## Strain along [110] under uniaxial stress as a handle on the transverse strain of LuYCo4 (F-43m)

The question is at which strain along [110] under uniaxial stress the transverse strain of LuYCo4 (F-43m) reaches 0.376 %, within 0.080 %. I answered it with PBE calculations in VASP. Only -2, -1, +1 and +2 % are available as settings for the runs, so intermediate values can't be checked directly.

First run: -2 %, giving 0.793 %. As the value is too high and a crystal that is stretched in one direction usually shrinks across it, the search shifts to +1 %. That run gave -0.373 %. The linear estimate from the last two runs is about -0.9 %. I used the nearest available setting, -1 %, and got 0.393 %. Good enough, as it's inside the tolerance, and the search ends there.